Finding the pressure at which Ba2TaBiO6 (R-3) reaches a given electronic permittivity

At which pressure does the electronic permittivity of Ba2TaBiO6 (R-3) reach 5.243, within 0.006? r2SCAN calculations in the unnamed plane-wave code answer this. Calculations are available only at the following settings: 0, 5, 10, 15 and 20 GPa.

At 5 GPa, the first run yields 5.146.

This is too low, and one run does not show which way to go. A second run at 15 GPa gives 5.204.

A straight line through the two latest runs gives about 21.7 GPa. Rounded to the nearest setting, 20 GPa, the run yields 5.246.

This is within the tolerance, which ends the search after three runs.